This report covers a search among 15 crystals of space group P4_2/mmc for a volume per atom of 10.3 Å³ within 0.7 Å³. Each candidate is calculated separately with PBE in VASP 6.6.1. For guidance, the mean atomic mass of each candidate is known and tabulated here.

```
candidate   mean atomic mass (u)
PdO                         61.2
PdPtSi                     109.9
CuS                         47.8
BaCaLuAsO6                  52.3
SrHgN                      100.7
SnH                         59.9
FeO                         35.9
NiS                         45.4
KSrN                        46.9
LiZnN                       28.8
AgSbTe2                    121.2
W3Mo                       161.9
BaNaHfBiO6                  64.4
SrInN                       72.1
MnO                         35.5
```

The choice of candidates follows a trend seen earlier for crystals of space group P4_2/mmc. Where the mean atomic mass is higher, the volume per atom is mostly larger as well.

First candidate: SrInN. Calculated volume per atom: 22.7 Å³. Since the result is above target, MnO is chosen for its lower mean atomic mass of 35.5 u. It gives 11.6 Å³. A straight line through the last two results puts the target at a mean atomic mass of about 31.2 u. Of the remaining candidates, LiZnN (28.8 u) is nearest. It gives 10.1 Å³. The search ends here with this crystal. Total: three runs.